Which pressure gives Si3Ge3N8 (Cc) a lattice parameter c of 5.62 Å, within 0.01 Å? To find out, we calculate the lattice parameter c with r2SCAN in VASP 6.6.1 at several settings. The choice is restricted to 0, 5, 10 and 20 GPa, since these are the only settings at which a run can be made.

Our first calculation is made at 0 GPa. It gives 5.78 Å. So far the value is too high. Physics gives a clear hint here: pressure usually shortens the lattice parameters. Following that hint, we move to 5 GPa and obtain 5.73 Å. Drawing a straight line through the last two results, we expect the target at roughly 16.0 GPa. We run at 20 GPa, the closest available setting, and obtain 5.62 Å. That is close enough to the target of 5.62 Å, so we stop.